A density of 4.1 g/cm³, to within 0.1 g/cm³, is wanted from among 15 crystals of space group P6_3. The density is worked out in VASP with PBE, one crystal at a time.

Each candidate's mean atomic mass is known beforehand. The values are as follows.

| candidate | mean atomic mass (u) |
|---|---|
| Si3Sb4 | 82 |
| SiGeO4 | 27 |
| AlTlSiO4 | 46 |
| SiSbAsO7 | 34 |
| KLiSO4 | 20 |
| NaAlSiO4 | 20 |
| RbScSiO4 | 32 |
| CsAlSiO4 | 36 |
| KAlGeO4 | 29 |
| AlI3O9 | 42 |
| GaI3O9 | 46 |
| NaInGeS4 | 48 |
| La3AgSiS7 | 65 |
| NaLiSO4 | 18 |
| LiIO3 | 36 |

In earlier results for crystals of space group P6_3, the density was mostly higher where the mean atomic mass was higher. This rule, limited to crystals of space group P6_3, informs the selection.

Starting with RbScSiO4, the result is 2.9 g/cm³. The result falls short. Choosing a higher mean atomic mass leads to NaInGeS4 (48 u), which gives 2.6 g/cm³. NaInGeS4 does not follow the guide: its result is further off. Mean atomic mass alone does not decide the matter, and the search continues. Since the value is too low, Si3Sb4 is chosen for its higher mean atomic mass of 82 u. Its result is 4.1 g/cm³. This is the crystal in question, and the search ends.